The task was to set the biaxial strain in the (001) plane so that Ge4Se3S (Pm) had a minimum direct gap of 0.61 eV, within 0.02 eV. Calculations with rev-vdW-DF2 in Quantum ESPRESSO answered it. The available settings were -2.4, -1.6, -0.8 and 0 %. No others could be used.

We started at 0 %. The result was 0.98 eV.

The first run sat at the edge of the available settings, and its value came out too high. That left one side to search. -0.8 % came next and gave 0.85 eV.

We drew a straight line through the last two results. It hit the target near -2.28 %. We ran the closest setting, -2.4 %, and got 0.61 eV.

The target was 0.61 eV, and this result fell within the tolerance. The search ended.

Here is the full record of runs, from first to last.

| strain (%) | minimum direct gap (eV) |
|---|---|
| 0 | 0.98 |
| -0.8 | 0.85 |
| -2.4 | 0.61 |